This section describes how I searched 11 crystals of space group P4/mmm for a maximum zone-centre phonon frequency without LO shift of 796.3 cm⁻¹ (within 20.0 cm⁻¹), computing the maximum zone-centre phonon frequency without LO shift for each candidate in turn with PBEsol in VASP.

The table below gives the known mean atomic mass for every candidate.

```
candidate,mean atomic mass (u)
AlRh2Ir,106
HfTiC2,63
Ti3Cu2Mo,61
ScAl2BiO6,40
Cu2AgRu,84
Al2PtIr,110
TiRu2Mo,86
NbWSi4,65
ZrHfGe2,104
BaSrHfSnO6,62
Sn4Te3Se,117
```

Among crystals of space group P4/mmm, a higher mean atomic mass has mostly gone with a lower maximum zone-centre phonon frequency without LO shift in earlier results, and I chose candidates accordingly.

Starting with AlRh2Ir, I obtain 320.3 cm⁻¹.

To raise the result, I turned to Ti3Cu2Mo, which has a lower mean atomic mass of 61 u. Its result is 272.9 cm⁻¹.

The result of Ti3Cu2Mo departs from the expected trend and moves away from the target, so more than the mean atomic mass is involved. The search went on. Since the result falls short of the target, the next candidate has a lower mean atomic mass. I took ScAl2BiO6 (40 u) and obtained 808.4 cm⁻¹.

With this result, the crystal meets the target value 796.3 cm⁻¹, and no further candidates were needed.